**Finding the pressure that gives Li3Sb (P6_3/mmc) a chosen lattice parameter a**

The task here is to find the pressure that brings the lattice parameter a of Li3Sb (P6_3/mmc) to 4.51 Å, with a tolerance of 0.01 Å. The answer comes from calculations with r2SCAN using GPAW. Calculations are available only at the following settings: 0, 1.5, 3 and 4.5 GPa.

At 0 GPa, the first calculation gives 4.69 Å.

The value so far is too high. Since pressure usually shortens the lattice parameters, the next setting should lie on the side this indicates, so we try 3 GPa. It gives 4.56 Å.

A linear estimate from the last two runs puts the target at about 4.2 GPa. The nearest setting we can use is 4.5 GPa, and it gives 4.51 Å.

The result lies within the tolerance, so no further runs are needed.